Finding a wanted maximum zone-centre phonon frequency without LO shift among crystals that contain aluminium

The task is to find, among 14 crystals that contain aluminium, a crystal with a maximum zone-centre phonon frequency without LO shift of 404.6 cm⁻¹, within 20.0 cm⁻¹. Each candidate is calculated in turn with MACE-MPA-0 in MACE. Earlier work has given us the mean nearest-neighbour distance for all candidates, shown in the following table.

```
candidate       structure  mean nearest-neighbour distance (Å)
Al2GaInS6              Cm                               2.3278
YAl2InN4             P3m1                               1.9852
Cr4AlGaB4            Cmmm                               2.0285
Al2NiPtRu            I4mm                               2.5071
VAlCo2            Heusler                               2.4887
Al3Ga2Sb4As          Imm2                               2.6315
Hf4Al3C6         P6_3/mmc                               2.1584
AlPt                 R-3m                               2.6348
ErAlAu       half-Heusler                               2.8520
Al4Ni3               C2/m                               2.4590
NbAlRu2           Heusler                               2.6826
Al2FeRuO6            C2/m                               1.8774
Al3PN2             Cmc2_1                               1.9987
Zn2Al7              P-31m                               2.8304
```

We let earlier results for crystals that contain aluminium guide the choice. In those, the ones with a larger mean nearest-neighbour distance mostly have a lower maximum zone-centre phonon frequency without LO shift.

The search begins with ErAlAu, which gives 198.0 cm⁻¹.

With the result below the target, the next choice is Al2NiPtRu, which has a smaller mean nearest-neighbour distance of 2.5071 Å. Its result is 333.4 cm⁻¹.

Linear estimate from the last two results: a mean nearest-neighbour distance of about 2.3257 Å. The nearest remaining candidate is Al2GaInS6, with 2.3278 Å, and it gives 443.1 cm⁻¹.

From a straight line through the last two points, the target should sit at a mean nearest-neighbour distance of about 2.3907 Å. Al4Ni3, at 2.4590 Å, is the closest one left and gives 397.1 cm⁻¹.

The search stops at Al4Ni3, which gives 397.1 cm⁻¹ and so meets the target. It took four runs.